The density is to be calculated with PET-OMAD-S in UPET, one crystal at a time, until one of 14 crystals that contain rhenium is found with a value of 11.056 g/cm³, within 0.500 g/cm³. For every candidate, the mean atomic mass is known in advance:

```
candidate  structure  mean atomic mass (u)
Re3W            Pmma                 185.6
VRe        CsCl type                 118.6
ZrHfV2Re2       Imm2                 124.0
TiNb2Re         P2/m                 105.0
ReMoTe2S2       Imm2                 100.2
NbRe2WP4        Pmm2                  96.6
Sr2LiReO6      Fm-3m                  46.4
Re3WB8          Imm2                  69.1
ReSi           P2_13                 107.1
ReW3O12           Cm                  58.1
NbRe5           Cmmm                 170.7
CuRe          P4/mmm                 124.9
RuRe           P-6m2                 143.6
AlRe2         I4/mmm                 133.1
```

The choice of candidates is guided by a trend seen in earlier results for crystals that contain rhenium: where the mean atomic mass is higher, the density is mostly higher as well.

1. ReSi is calculated first, and its density is 13.203 g/cm³.
2. The result lies above the target, which points to a lower mean atomic mass. The next candidate is NbRe2WP4, with 96.6 u, and it gives 11.239 g/cm³.

The deviation is within the tolerance. The crystal sought has therefore been found after two runs.